Goal: a mean nearest-neighbour distance of 2.273 Å (within 0.001 Å) for Zr2Hf3CN4 (Immm), to be reached by adjusting the biaxial strain in the (001) plane. All runs used MACE-MPA-0 in MACE 0.3.16. We could run the calculations at 0, +1.2, +2.4 and +3.6 %, and at no other settings.

Run 1 was made at +1.2 % and gave 2.283 Å. Result too high. Because stretching a crystal usually moves its atoms apart, the search moved to 0 %, which returned 2.274 Å. The search ended here, since the result was inside the tolerance. Total: two runs.